We seek the biaxial strain in its plane at which the band gap of Hf2Se3S (single layer) comes to 0.986 eV, within 0.030 eV. Each run is a calculation with PBE in the unnamed plane-wave code. The settings open to calculation are 0, +1.5, +3 and +6 %.

We begin at 0 %. The result is 0.658 eV. With the first run at the edge of the range and its value too low, one side of the range is closed. The next run is at +1.5 %. Its value is 0.836 eV.

A linear estimate from the last two runs puts the target near +2.8 %. We run at +3 %, the closest available setting, and obtain 0.997 eV. The result falls within the tolerance around the target. The search is complete after three runs.